Sought is the pressure at which BaSrZrHfO6 (P2/m) has a volume per atom of 14.406 Å³ (within 0.040 Å³). Calculations with RPBE in SIESTA are used for this. The runs are restricted to 0, 2, 4, 6 and 8 GPa.

A starting run at 2 GPa yields 14.792 Å³. Because pressure lowers the volume per atom, a value that is too high indicates on which side the next setting should lie. The setting 4 GPa was taken and yielded 14.594 Å³. From a straight line through the last two results, the target is expected near 5.9 GPa. The run is made at 6 GPa and gives 14.411 Å³. The target of 14.406 Å³ is met at 6 GPa, with 14.411 Å³. Three runs were needed.